Here the goal is a work function of 5.8 eV, to within 0.1 eV, among 14 films with (100) faces that contain oxygen. I did the calculations one by one with PBE in VASP 6.6.1. The table below lists the mean nearest-neighbour distance of every candidate, as known from earlier calculations.

\begin{tabular}{lrrr}
\hline
candidate & crystal structure & film & mean nearest-neighbour distance (Å) \\
\hline
InCu3O2(100) & P2 & 13.7 Å & 1.9261 \\
Na2La2Sb2O(100) & Imm2 & 7.0 Å & 2.6773 \\
Rb3PtO2(100) & P4\_2/mnm & 9.7 Å & 2.3166 \\
TiIrO4(100) & I-4m2 & 3.9 Å & 1.8750 \\
IrO2(100) & rutile & 9.1 Å & 1.9704 \\
NbWO4(100) & Cmmm & 10.6 Å & 1.9745 \\
TaVO4(100) & Cmmm & 6.6 Å & 1.8899 \\
VO2(100) & – & 9 Å, O at the surface & 1.8428 \\
LiNiO2(100) & C2/m & 7.2 Å & 1.8571 \\
CuBiSeO(100) & P4/nmm & 5.9 Å & 2.3171 \\
TaCrO4(100) & Cmmm & 9.8 Å & 1.9255 \\
Sr2PdO3(100) & Immm & 5.4 Å & 2.1328 \\
Nb3W3Se2O10(100) & – & 11 Å, Se at the surface & 2.0738 \\
CeRuPO(100) & P4/nmm & 4.0 Å & 2.2365 \\
\hline
\end{tabular}

For films with (100) faces that contain oxygen, earlier results show that those with a larger mean nearest-neighbour distance mostly have a smaller work function, so I used that to guide the choice.

First I calculated InCu3O2(100) and got 4.0 eV. To bring the value up, VO2(100) is chosen for its smaller mean nearest-neighbour distance (1.8428 Å). Result: 5.8 eV. So this crystal is the answer, after two runs.